**Target minimum direct gap in crystals of three elements: candidate search**

Search among 12 crystals of three elements for a minimum direct gap of 3.77 eV, within 0.20 eV. Method: HSE06 in VASP 6.6.1, one candidate per run. Geometry relaxation was done separately, with LDA. The mean atomic mass of each candidate is already known:

| candidate | structure | mean atomic mass (u) |
|---|---|---|
| BiSbO4 | Cmcm | 65.8 |
| SiPbO4 | Cmmm | 49.9 |
| FeRuS4 | P2/m | 47.5 |
| Si2GeO6 | C222 | 25.0 |
| Si3Ge3N8 | Pm | 29.6 |
| Cd2TeSe | P3m1 | 107.8 |
| HfPtGe | half-Heusler | 148.7 |
| SrTiO3 | cubic perovskite | 36.7 |
| Ga3As2P | Imm2 | 65.0 |
| CeFe4P12 | Im-3 | 43.2 |
| ScInN2 | Cm | 46.9 |
| GaIn3As4 | P-43m | 89.2 |

Among crystals of three elements, a higher mean atomic mass mostly goes with a smaller minimum direct gap, according to earlier results. The search uses this.

The search begins with ScInN2, which gives 2.57 eV.

Below target. Si2GeO6, whose mean atomic mass is lower at 25.0 u, gives 6.59 eV.

The last two results, joined by a straight line, place the target near a mean atomic mass of 40.4 u. CeFe4P12, with 43.2 u, is closest of those left. Result: 1.55 eV.

By a linear estimate from the last two results, the target lies at about 35.2 u in mean atomic mass. Next is SrTiO3 (36.7 u): 3.69 eV.

This crystal is the one sought. Search complete.